There are 10 candidates, all of them crystals of four elements. We want one with a minimum direct gap of 0.92 eV, accurate to 0.07 eV. The calculations use HSE06, run in the unnamed code. All crystal structures had been optimized with LDA before the calculations.

The following table lists the mean atomic mass of each candidate, which is known beforehand.

| candidate | structure | mean atomic mass (u) |
|---|---|---|
| YInCdO4 | R3m | 54.30 |
| AlInCdO4 | R3m | 45.46 |
| ZnCdTeSe | R3m | 96.09 |
| AlGa4In3P8 | R3m | 56.13 |
| GaIn3SbP3 | R3m | 78.61 |
| In2CdSiO6 | I4/m | 46.61 |
| AlGa4In3Sb8 | R3m | 101.53 |
| MgZn3Cd2Se6 | P31m | 76.59 |
| AlGa4In3As8 | R3m | 78.11 |
| LuSc2BiO6 | P4/mmm | 56.99 |

Among crystals of four elements, a higher mean atomic mass mostly goes with a smaller minimum direct gap. This is known from earlier results. It helps us choose the next candidate. First we take LuSc2BiO6. Its minimum direct gap is 2.48 eV. We are above the target. We therefore move to a higher mean atomic mass. The candidate ZnCdTeSe has 96.09 u and gives 0.93 eV. This lies within the tolerance. The search therefore stops at this crystal.